The aim was to find the share of Ta replaced by Sb at which NaTaO3 (Pnma) attained a lattice parameter a of 5.5592 Å within 0.0020 Å. Calculations were performed with PBE in VASP. Only the settings 0, 25, 50 and 75 % were available for the calculations.

A first calculation was performed at 0 % and yielded 5.5839 Å. An extreme setting was used first, and its result was too high. This left settings on one side only. Of these, 25 % was calculated next, with a result of 5.5725 Å. A straight line through the last two runs reached the target at about 54 %. The nearest available setting, 50 %, gave 5.5582 Å. With this value within the tolerance, the search ended.